The following runs, performed with PBE+D3(BJ) in VASP, seek the biaxial strain in the (0001) plane that brings the strain normal to the plane of WS2 (P6_3/mmc) to 0.71 %, with a tolerance of 0.07 %. Calculations are available only at the following settings: -2, -1, +1 and +2 %.

At +1 %, the initial calculation yields -0.31 %. So far the result is too low. It is known that a crystal that is stretched in a plane usually gets thinner across it. The search therefore moves to -1 %, which yields 0.33 %. Linear estimation from the two latest results suggests a setting of about -2.2 %. The nearest one available, -2 %, returns 0.67 %. This lies within the tolerance around the target of 0.71 %, and the search ends after three runs.